The question is at which pressure the band gap of NaTaN2 (R-3m) reaches 1.425 eV, within 0.004 eV. We answer it with PBEsol calculations in CP2K. Runs exist for 0, 2.5, 5, 7.5 and 10 GPa. Those are the only settings we can pick from.

The first run, at 0 GPa, gives 1.468 eV. So the opening run was at the edge of the range, and it gave too high a value. There is no room to go further out, which means every remaining candidate is on one side. We take 5 GPa next and get 1.423 eV. That meets the target of 1.425 eV within the tolerance. The search took two runs in total. For exactly 1.425 eV, interpolation between the runs gives a setting of about 4.78 GPa.